Question: which of 14 crystals that contain sulfur has a density of 6.44 g/cm³, within 0.20 g/cm³? We calculate the density one candidate at a time, using PET-OMat-S in UPET.

Each candidate comes with a known mean atomic mass, shown here.

| candidate | mean atomic mass (u) |
|---|---|
| HfAg2PbS4 (C2/m) | 91 |
| SrNiS3 (P6_3/mmc) | 48 |
| Hf3As2S3 (P-62m) | 98 |
| Zn6TeSe3S2 (Cm) | 68 |
| GeBi2Te2S2 (I-4m2) | 116 |
| BePbSeS (Pmm2) | 82 |
| Zn6TeSe3S2 (P2) | 68 |
| Ge8Te7S (Pmmm) | 94 |
| Ga2Cu2Se3S (C2) | 67 |
| KAlTeS (Pmm2) | 56 |
| Mg2TeS (P-4m2) | 52 |
| Cd3Cu3SeS5 (Cm) | 64 |
| Sn5TeSe2S2 (R-3m) | 94 |
| Hg2PbSe2S (P-3m1) | 133 |

For crystals that contain sulfur, earlier results link mean atomic mass and density. A higher mean atomic mass usually means a higher density. The choice follows that link. First up is SrNiS3, with a density of 3.96 g/cm³. This is too low. So we pick a crystal with a higher mean atomic mass: BePbSeS, at 82 u. It gives 5.49 g/cm³. A straight line through the last two points hits the target near a mean atomic mass of 103 u. The best remaining match is Hf3As2S3, at 98 u. Its result is 7.82 g/cm³. From a linear estimate, the target sits at a mean atomic mass of about 89 u. HfAg2PbS4 (91 u) is the closest candidate left. We get 6.49 g/cm³. This crystal matches the target within the tolerance. The search is done.